Question: at which biaxial strain in the (001) plane does the mean nearest-neighbour distance of Ti4Al7Co (Imm2) reach 2.633 Å, within 0.008 Å? Answered by calculations with AM05 in SIESTA 5.4.2. Only the settings -4.5, -3, -1.5 and 0 % are available for calculation.

First result, at 0 %, is 2.698 Å. Result so far: too high. Known relation: stretching a crystal usually moves its atoms apart. Next setting accordingly: -1.5 %. Value: 2.683 Å.

The step helped but fell short. Going further, to -3 %, gives 2.656 Å. The last two runs, joined by a straight line, put the target near -4.3 %. Run at -4.5 %, the closest available: 2.615 Å. No setting meets the target. The neighbouring settings -4.5 % and -3 % give results on either side of 2.633 Å, but neither lies within the tolerance. The closer is -4.5 %, with 2.615 Å. Linear interpolation between the two results reaches the target at about -3.8 %.